**Searching films that contain lithium for a chosen work function**

Here the target is a work function of 2.906 eV, within 0.060 eV. There are 13 films that contain lithium to choose from. We work through them one at a time with PBE in VASP. Each candidate's mean nearest-neighbour distance is already known from earlier work. Here they are.

| candidate | crystal structure | film | mean nearest-neighbour distance (Å) |
|---|---|---|---|
| Li2GaPd4Sn(110) | – | 9 Å, Ga at the surface | 2.62 |
| LiPd2Sb(110) | Heusler | 11.3 Å | 2.69 |
| LiPd2Sn(110) | – | 9 Å, Sn at the surface | 2.67 |
| LiFeAs(100) | – | 8 Å, Li at the surface | 2.41 |
| LiInO(110) | – | 9 Å, In at the surface | 2.12 |
| Li2Ag5(001) | C2/m | 8.6 Å | 2.77 |
| Li2GaPTe(110) | P4/mmm | 7.7 Å | 2.55 |
| LiSc2Pt(110) | Heusler | 4.7 Å | 2.71 |
| Ca2LiMg(110) | Heusler | 8.4 Å | 3.34 |
| Li3Zn2Be5As5(100) | – | 9 Å, Zn at the surface | 2.41 |
| LiNiP(100) | – | 8 Å, Li at the surface | 2.32 |
| Li5Sn2(0001) | R-3m | 13.2 Å | 2.82 |
| LiZn(111) | Fd-3m | 7.1 Å | 2.58 |

Among films that contain lithium, a larger mean nearest-neighbour distance mostly goes with a smaller work function. We use this to choose the next candidate.

The first candidate is Li2GaPTe(110). Its work function comes out at 4.524 eV. This is above the target. Next comes Ca2LiMg(110), whose mean nearest-neighbour distance is larger: 3.34 Å. It gives 2.912 eV. The search ends here. This crystal is the one.